### Crystals that contain gallium: screening by maximum zone-centre phonon frequency without LO shift

For 13 crystals that contain gallium, the question is which one has a maximum zone-centre phonon frequency without LO shift of 372 cm⁻¹ within 10 cm⁻¹. Runs use GFN1-xTB with tblite 0.8.0, one crystal at a time.

Earlier calculations provide the bulk modulus for all candidates, as shown here.

```
candidate    structure  bulk modulus (GPa)
Al2GaAs2P        I-4m2                  65
GaAlP2             R3m                  68
AlGa5As5P           Pm                  57
Al2GaAs3          P3m1                  63
Ga7As2P5           R3m                  66
Ga4SbAsP2         Amm2                  63
Al4Ga4P7N           Cm                  70
Al3Ga2As2P3         Cm                  66
Ga6SbAs2P3        P3m1                  63
Ga5As4P            I-4                  59
Sc2Ga5InN8       P-42m                  97
ScGa3O6             R3                 127
AlGa3TlAs5         R3m                  50
```

Among crystals that contain gallium, a higher bulk modulus has mostly gone with a higher maximum zone-centre phonon frequency without LO shift in earlier results. The choice of the next candidate relies on this, within crystals that contain gallium only.

1. Al4Ga4P7N comes first and gives 415 cm⁻¹.
2. Too high: the search moves to a lower bulk modulus, choosing Ga5As4P (59 GPa). The result is 302 cm⁻¹.
3. The next candidate, GaAlP2, has a higher bulk modulus of 68 GPa and gives 371 cm⁻¹.

This matches the target of 372 cm⁻¹ within the tolerance, so the crystal is the one looked for.